The task is to locate the biaxial strain in the (001) plane at which ZrO2 (I4_1/amd) reaches a band gap of 3.604 eV, with a tolerance of 0.020 eV. Calculations were done with PBE in GPAW. Structures used here had been relaxed beforehand with PBEsol. Only the following settings can be checked: -1, 0, +1 and +2 %.

The first run, at 0 %, gives 3.720 eV. Since the value is too high and the direction is not yet known, a second run was made at +2 %. It gives 3.489 eV. The next setting comes from a straight line through the last two runs, which hits the target at roughly +1.0 %. Nearest available is +1 %, with 3.611 eV. That is within tolerance of the target, so the search stops here.

For reference, the runs are tabulated here in the sequence in which they were carried out.

| strain (%) | band gap (eV) |
|---|---|
| 0 | 3.720 |
| 2 | 3.489 |
| 1 | 3.611 |